To find which of 10 crystals of three elements reached a transverse speed of sound of 2.037 km/s, within 0.070 km/s, candidates were calculated singly with MACE-MPA-0 in MACE 0.3.16. Earlier calculations had already given the volume per atom of each candidate, as listed below.

```
candidate,volume per atom (Å³)
FePdSi2 (P2_1),12.21
FeCuSe2 (P3m1),21.42
TiRuTe (half-Heusler),19.53
InPt2Ir (P4/mmm),16.25
Cd4SeS3 (P-43m),27.22
VInO3 (R3c),11.74
TiTaSi2 (P2_1/m),14.98
Co2NiCu (P4/mmm),11.23
In2SeS (P4/mmm),24.58
LuTaN2 (P6_3/mmc),11.49
```

Previous calculations on crystals of three elements had shown a tendency for the transverse speed of sound to be lower when the volume per atom was larger. That tendency guided which candidate came next.

First came Cd4SeS3, and its transverse speed of sound turned out to be 1.705 km/s.

That was too low, so the next candidate had a smaller volume per atom: In2SeS, with 24.58 Å³. It gave 1.675 km/s.

In2SeS went against the rule of thumb and moved the result away from the target. Other factors besides the volume per atom were at work, and the search continued. With the result too low, the next pick was FeCuSe2, whose volume per atom was smaller at 21.42 Å³. It gave 1.445 km/s.

Contrary to the rule of thumb, FeCuSe2 took the value further from the target. The volume per atom alone did not decide the outcome, and the search continued. Since the value was below the target, InPt2Ir was tried next, with a smaller volume per atom of 16.25 Å³. The result was 1.996 km/s.

This crystal met the target, and the search ended there.